Target: a volume per atom of 10.617 Å³ for Li2NbOsO6 (R3), within 0.010 Å³. The setting varied is biaxial strain in the (0001) plane, and the volume per atom is calculated with SevenNet-0 using SevenNet 0.13.0. Runs are available only at -2.4, -1.6, -0.8 and 0 %.

First, at 0 %: 10.718 Å³. The value so far is too high. Since stretching a crystal usually gives it more volume, the next run moves to −1.6 %, which gives 10.527 Å³. On a linear estimate the target lies at about −0.85 %. Running at the nearest available setting, −0.8 %, yields 10.622 Å³. Since this is within tolerance, the search ends after three runs.